### Which of the crystals of two elements has the wanted density

Target density: 6.4 g/cm³, within 0.2 g/cm³. Candidates: 13 crystals of two elements. Calculated one by one, SevenNet-0, SevenNet 0.13.0. Mean atomic mass for all candidates, known beforehand:

```
candidate  structure  mean atomic mass (u)
TiNi       CsCl type                 53.28
FeCo       CsCl type                 57.39
SiC               Cm                 20.05
TiRh       CsCl type                 75.39
CoSi2           Cmce                 38.37
GeO2            C2/c                 34.88
WC           WC type                 97.93
GaF3            R-3c                 31.68
CoSe2           Pa-3                 72.29
LaAs       NiAs type                106.92
TiSe2       I4_1/amd                 68.60
MoGe           P2_13                 84.29
MnN         wurtzite                 34.47
```

We pick using a trend seen before in crystals of two elements. Those with a higher mean atomic mass mostly have a higher density. The trend is not assumed beyond crystals of two elements.

Began with GaF3, which gives 4.2 g/cm³.

This is below the target, so a crystal with a higher mean atomic mass is next: TiNi, with 53.28 u. It gives 6.5 g/cm³.

This is the crystal we were looking for. The search ends.